## Density of crystals of space group Fd-3m: search for a target value

The search looks among 9 crystals of space group Fd-3m for one with a density of 2.767 g/cm³, within 0.200 g/cm³. Candidates are calculated one by one with WC in Quantum ESPRESSO.

The table lists the known mean atomic mass of every candidate.

```
candidate,mean atomic mass (u)
TiO2,26.6
Sn3N4,58.9
ScAl,36.0
KAlO2,24.5
Ge3N4,39.1
LiAl,17.0
CO2,14.7
GeO2,34.9
Zr3N4,47.1
```

Earlier data on crystals of space group Fd-3m show that the density is mostly higher where the mean atomic mass is higher. This holds for crystals of space group Fd-3m and directs the search.

For TiO2, the first candidate, the density comes out as 1.832 g/cm³. Since the value is below the target, GeO2 is chosen for its higher mean atomic mass of 34.9 u. Its result is 2.767 g/cm³. This crystal meets the target of 2.767 g/cm³, so the search stops here.